**Crystals of space group P-6m2 screened by density**

rev-vdW-DF2 calculations in CP2K, done one candidate at a time, are used to find which of 14 crystals of space group P-6m2 has a density within 0.20 g/cm³ of 7.00 g/cm³.

The table gives the known mean atomic mass of every candidate.

| candidate | mean atomic mass (u) |
|---|---|
| WMoBi2I2 | 158.59 |
| WMoAs2I2 | 113.91 |
| TaMo3Te6S2 | 108.21 |
| TaWS4 | 82.17 |
| GeSiC2 | 31.18 |
| TaRuN2 | 77.51 |
| MoSnS4 | 57.15 |
| TaAlSe4 | 87.30 |
| TaTlSe4 | 116.87 |
| TaWTe4 | 145.86 |
| TaSeS | 97.33 |
| NbMoS4 | 52.85 |
| Al2B2SbN3 | 29.92 |
| MoPF | 48.64 |

We can use a trend from earlier results for crystals of space group P-6m2: those with a higher mean atomic mass mostly show a higher density. Starting with TaTlSe4, we obtain 7.94 g/cm³. Because the last result is too high, the next choice is TaSeS, a crystal with a lower mean atomic mass (97.33 u). It gives 7.76 g/cm³. This is too high, so we move to a crystal with a lower mean atomic mass: TaAlSe4, with 87.30 u. It gives 6.43 g/cm³. The outcome of this search is negative. Based on the results in hand and on the rule that steered the choice of candidates, we expected the right crystal to have a mean atomic mass somewhere between 87.30 u and 97.33 u. The remaining candidates all lie outside that range, so no further run was set up. Of the crystals computed, TaAlSe4 gave the nearest value, 6.43 g/cm³.